Pressure needed for a target lattice parameter b in HfTi2TaSi8 (Pm)

Goal: find the pressure at which HfTi2TaSi8 (Pm) has a lattice parameter b of 3.519 Å, within 0.003 Å. We use PET-MAD-S 1.6 calculations in UPET. Values are available at 0, 2, 4, 6 and 8 GPa. Other settings have no entries.

The search begins at 0 GPa, with a result of 3.574 Å. The last value was too high. It is known that pressure usually shortens the lattice parameters. The next run therefore uses 4 GPa, and the result is 3.545 Å. A linear estimate from the last two runs gives about 7.6 GPa. We run at the nearest setting, 8 GPa, and get 3.518 Å. This matches the target of 3.519 Å within the tolerance. The search stops after three runs.